So, for Ba2ZrTiO6 (P4/mmm): which pressure brings its band gap to 2.320 eV, to within 0.009 eV? We'll work it out with PBEsol, using VASP 6.6.1. For the structures, we started from ones relaxed with PBE. Keep in mind that the choices are 0, 4, 8 and 16 GPa. We can't do a run at any other setting.

The first run, at 0 GPa, gives 2.139 eV. Too low on the first try, and that was at the end of the range, so there is nothing further in that direction. We go to 8 GPa, which comes out at 2.243 eV. A straight line through the last two runs hits the target at about 13.9 GPa. The nearest setting we can use is 16 GPa, which gives 2.326 eV. This is close enough to 2.320 eV, within the tolerance, so the search is done after three runs.

The table below lists every run described so far, in the order it was made.

\begin{tabular}{lr}
\hline
pressure (GPa) & band gap (eV) \\
\hline
0 & 2.139 \\
8 & 2.243 \\
16 & 2.326 \\
\hline
\end{tabular}